For Pd2Ru3Si3Ge2 (Cmmm) I looked for the pressure that gives a lattice parameter c of 2.963 Å, accepting a deviation of up to 0.001 Å. The calculations were done with r2SCAN in the unnamed plane-wave code. My runs are limited to 0, 1.5, 3 and 4.5 GPa.

My first setting was 0 GPa, which gives 2.976 Å. The value so far is too high. Since pressure usually shortens the lattice parameters, I moved to 1.5 GPa, which gave 2.969 Å. From the last two runs, a linear estimate points to about 2.8 GPa, so I chose 3 GPa as the nearest available setting. It gives 2.963 Å. This value is acceptable, and I stopped the search.